Matching a target lattice parameter c in ZrNbSi2 (Pmmm) through the pressure

The question is at which pressure the lattice parameter c of ZrNbSi2 (Pmmm) reaches 4.7184 Å, within 0.0090 Å. I answered it with calculations using PBE in CP2K. Runs were only possible at 0, 2.5, 5, 7.5 and 10 GPa, so the answer is limited to those points.

I began at 0 GPa and got 4.7655 Å. Here the physics helps: pressure usually shortens the lattice parameters. With the current value too high, the search moves to 5 GPa, giving 4.6690 Å. From a linear estimate through the last two runs, the target should be near 2.4 GPa. The closest available setting, 2.5 GPa, gives 4.7156 Å. That is within tolerance of the target, so the search stops here.